We want to find, among 9 crystals that contain zinc, one whose Young's modulus is 89.0 GPa to within 2.0 GPa. Each candidate is calculated in turn with PBE+D3 in SIESTA.

The table below lists the formation energy of each candidate, taken from earlier calculations.

```
candidate           formation energy (eV/atom)
MgZnPF (P-6m2)                         -1.3612
MgZnSe2 (R3m)                          -0.9526
Zn4TeSe3 (P-43m)                       -0.5324
K4ZnAsP (R3m)                          -0.4704
MgZnAl4O8 (F-43m)                      -2.9113
Ba2ZnHgO4 (P4/mmm)                     -1.8689
ZnO (wurtzite)                         -1.4877
Zn2TeSe (P3m1)                         -0.4007
ZnHg2Te3 (Imm2)                        -0.2068
```

In earlier results for crystals that contain zinc, the formation energy and the Young's modulus mostly move in opposite directions, those with a higher formation energy having a lower Young's modulus. We follow this trend in choosing.

The search opens with K4ZnAsP, whose Young's modulus is 20.1 GPa. The result is too low. Following the rule of thumb, we pick ZnO, which has a lower formation energy of -1.4877 eV/atom, and obtain 89.8 GPa. This is the crystal that was sought, so the search ends here.